A crystal with a chosen electronic permittivity among crystals of three elements

This entry searches 14 crystals of three elements for an electronic permittivity of 9.19 within 0.30, calculating one candidate at a time by PBEsol in Quantum ESPRESSO 7.5.

From earlier calculations, the candidates have the band gaps shown here.

<table>
<tr><th>candidate</th><th>structure</th><th>band gap (eV)</th></tr>
<tr><td>NaLi2As</td><td>Heusler</td><td>1.06</td></tr>
<tr><td>MgSiN2</td><td>R-3m</td><td>4.26</td></tr>
<tr><td>TiPtSn</td><td>half-Heusler</td><td>0.81</td></tr>
<tr><td>CsRb3F4</td><td>Pm-3m</td><td>5.18</td></tr>
<tr><td>BaTiO3</td><td>R3m</td><td>2.33</td></tr>
<tr><td>LaH2F</td><td>P6/mmm</td><td>2.33</td></tr>
<tr><td>Be3CdF8</td><td>C2/m</td><td>5.20</td></tr>
<tr><td>KNaSe</td><td>Pnma</td><td>2.07</td></tr>
<tr><td>Y2InN3</td><td>P-3m1</td><td>1.24</td></tr>
<tr><td>Be4Te3Se</td><td>P-43m</td><td>1.76</td></tr>
<tr><td>LaAlO3</td><td>R-3c</td><td>3.97</td></tr>
<tr><td>MgPbO2</td><td>P4/nmm</td><td>1.79</td></tr>
<tr><td>CsK3F4</td><td>Pm-3m</td><td>5.06</td></tr>
<tr><td>Na8SeS3</td><td>Pm-3m</td><td>2.28</td></tr>
</table>

Earlier results for crystals of three elements show that those with a larger band gap mostly have a lower electronic permittivity, and I use this to guide the choice.

I start with LaAlO3 and obtain 4.75.

The value falls short of the target. Next comes BaTiO3, with a smaller band gap of 2.33 eV, and it gives 5.96.

The result stays under the target, so the next candidate should have a smaller band gap. For Y2InN3, with 1.24 eV, I get 9.13.

The search is complete after three runs, since this is the crystal sought.